Calculations with r2SCAN in the unnamed code were used to find the pressure at which MgTe (wurtzite) has a volume per atom of 32.61 Å³, within 0.60 Å³. The calculations are limited to 0, 1.8, 4.2, 9, 18, 30, 45 and 60 GPa.

The starting point was 0 GPa, which gave 33.81 Å³. So far the result is too high. It is known that pressure lowers the volume per atom. The search therefore moves to 9 GPa. There the value is 28.52 Å³.

A straight line through the last two runs reaches the target at about 2.0 GPa. The nearest available setting is 1.8 GPa, which gave 32.36 Å³. This meets the tolerance. In total, the search required three runs.